From a set of 12 crystals that contain zinc, a crystal with a volume per atom of 14.5 Å³, within 0.3 Å³, is to be found by successive PBEsol calculations with the unnamed plane-wave code.

The mean atomic mass of each candidate, known beforehand, is listed below.

```
candidate	structure	mean atomic mass (u)
Eu3Zn6As4P2	C2/m	81
KEuZn5Pd5	Cmm2	88
ZnAg	CsCl type	87
MgHf4ZnI2N6	I4/mmm	82
MnZnSeS	R3m	58
Zn2AlInO5	P6_3/mmc	39
TiZn2	cubic Laves	60
Zn3GeO4	P4/mmm	42
Mg3ZnO4	P-43m	25
ZnAu2SiS4	I-42m	77
Zn3AlAg3Sn	Pm	83
Zn6As3P	R-3m	65
```

Among crystals that contain zinc, a larger volume per atom has mostly been found together with a higher mean atomic mass in earlier work. The selection is guided accordingly.

The search begins with KEuZn5Pd5, for which a volume per atom of 17.6 Å³ is calculated.

The result lies above the target, and the next candidate is therefore Zn6As3P, whose mean atomic mass is lower at 65 u. A value of 19.3 Å³ is obtained.

Against the rule of thumb, Zn6As3P gives a value further from the target. The mean atomic mass is therefore not the only relevant factor, and further candidates are examined. A lower mean atomic mass is sought next because the value is too high, and Zn2AlInO5, with a mean atomic mass of 39 u, gives 11.4 Å³.

A linear estimate from the last two results puts the target near a mean atomic mass of 49 u. The nearest remaining candidate, Zn3GeO4, with 42 u, yields 10.6 Å³.

This result for Zn3GeO4 runs counter to the rule of thumb, so the mean atomic mass cannot be the sole determining factor. The search continues with the remaining candidates. As the result is too low, TiZn2 is calculated next, its mean atomic mass of 60 u being higher. It yields 14.4 Å³.

This crystal is therefore the one sought, and the search was ended after five runs.